## Search over the biaxial strain in the (0001) plane for a target mean nearest-neighbour distance of TiSiC2 (R3m)

For TiSiC2 (R3m), the biaxial strain in the (0001) plane was varied to bring the mean nearest-neighbour distance to 1.928 Å, within 0.001 Å. Each run was an r2SCAN calculation in GPAW. The only settings at which runs could be carried out were -0.75, 0, +0.75 and +1.5 %.

The first run, at 0 %, gave 1.932 Å. At this point the value was too high. From physics, stretching a crystal usually moves its atoms apart. Following this, -0.75 % was run next and gave 1.928 Å. This result was close enough to the target of 1.928 Å, and the search was stopped after two runs.